Density of ScGa3 (Cu3Au type) as a function of biaxial strain in the (111) plane

Question: at which biaxial strain in the (111) plane does the density of ScGa3 (Cu3Au type) reach 6.461 g/cm³, within 0.009 g/cm³? We answer this with PBEsol calculations in the unnamed code. Runs can be done at -2.25, -1.5, -0.75 and 0 % and nowhere else. Any answer has to come from one of these settings.

Run 1 is at -2.25 % and gives 6.526 g/cm³. The search stands at a value that is too high. It is known that stretching a crystal usually lowers its density. Following that, the next setting is -0.75 %. It gives 6.404 g/cm³.

A straight line through the last two runs reaches the target at about -1.45 %. The nearest available setting is -1.5 %, which gives 6.461 g/cm³. At -1.5 %, the result of 6.461 g/cm³ is close enough to 6.461 g/cm³. We stop here after three runs.